Search for a target minimum direct gap among crystals of two elements

The aim is to find, among 8 crystals of two elements, a crystal whose minimum direct gap equals 1.8 eV to within 0.1 eV. Candidates are evaluated successively by PBE+rVV10L calculations with VASP. Structural relaxation preceded the present calculations and was carried out with PBE. The candidates and their known mean atomic mass are listed as follows.

\begin{tabular}{lrr}
\hline
candidate & structure & mean atomic mass (u) \\
\hline
CuCl & wurtzite & 49.5 \\
Y2O3 & R-3m & 45.2 \\
SiC & wurtzite & 20.0 \\
AlP & wurtzite & 29.0 \\
SiGe & P3m1 & 50.4 \\
Ge3N4 & P6\_3/m & 39.1 \\
Ta2O5 & Cmmm & 63.1 \\
Si3N4 & P6\_3/m & 20.0 \\
\hline
\end{tabular}

The choice of the next candidate is informed by earlier results for crystals of two elements, in which the minimum direct gap tends to be smaller where the mean atomic mass is higher. The initial candidate, Si3N4, returns a minimum direct gap of 4.4 eV. The value lies above the target. The next candidate, CuCl, has a higher mean atomic mass of 49.5 u and gives 0.5 eV. A straight line through the last two results places the target at a mean atomic mass of about 39.7 u. Among the remaining candidates, Ge3N4 (39.1 u) comes closest and gives 1.7 eV. Its result meets the target of 1.8 eV, so this is the crystal that was looked for.